Target: minimum direct gap of ZnCdGe4O10 (Amm2) equal to 1.405 eV (tolerance 0.010 eV). Varied: biaxial strain in the (001) plane. Method: PBEsol, VASP. The data set contains runs at -2.4, -1.6, -0.8 and 0 % and at no other settings.

Run 1: −0.8 %, result 1.327 eV. Below target, direction unknown. Next run at −1.6 %: 1.399 eV. The result matches 1.405 eV within the tolerance. The search ends after two runs.